### Zr2HfNb2N5 (R3m): pressure required for a target mean nearest-neighbour distance

Runs with PBE in the unnamed plane-wave code are used to locate the pressure at which the mean nearest-neighbour distance of Zr2HfNb2N5 (R3m) equals 2.207 Å, within 0.002 Å. Available settings for the runs: 0, 4, 8, 12 and 16 GPa. No other values can be run.

Run 1, at 4 GPa, gives 2.234 Å. The value is too high. Pressure usually brings the atoms closer together, so the search moves to 8 GPa, which gives 2.224 Å.

A linear estimate gives about 14.8 GPa. Run at 16 GPa, nearest possible: 2.207 Å. The target was 2.207 Å, and this result is within tolerance. Done.